**Identification of a crystal with a given mean nearest-neighbour distance from among crystals of space group Pmc2_1**

Using PBEsol in VASP 6.6.1, the mean nearest-neighbour distance is calculated for one candidate after another, in order to find which of 10 crystals of space group Pmc2_1 reaches 1.97 Å within 0.02 Å.

The table below lists the mean atomic mass of each candidate, which is already known.

| candidate | mean atomic mass (u) |
|---|---|
| InCuSnO4 | 52 |
| CuAgAs2S2 | 64 |
| CrRuAs2 | 76 |
| Ir4Si3Ge | 116 |
| NiRuGe2 | 76 |
| CaAlNO | 24 |
| GaAlP2 | 40 |
| HfVO4 | 49 |
| TiAl2Pt | 74 |
| ScBN2 | 21 |

Among crystals of space group Pmc2_1, a higher mean atomic mass has in earlier results mostly gone with a larger mean nearest-neighbour distance, and the search is guided accordingly.

For HfVO4, the first candidate, the calculation gives 1.87 Å.

The result lies below the target. The next choice is therefore CuAgAs2S2, whose mean atomic mass of 64 u is higher. Its result is 2.30 Å.

The last two results suggest, by a linear estimate, a mean atomic mass of about 52 u. InCuSnO4 is closest among those left, at 52 u. It yields 2.11 Å.

The search therefore ends without a match. On the evidence of the results so far and the rule that guided the search, the wanted crystal should have a mean atomic mass between 49 u and 52 u, yet none of the untried candidates falls within that interval. The closest value obtained was that of HfVO4, at 1.87 Å.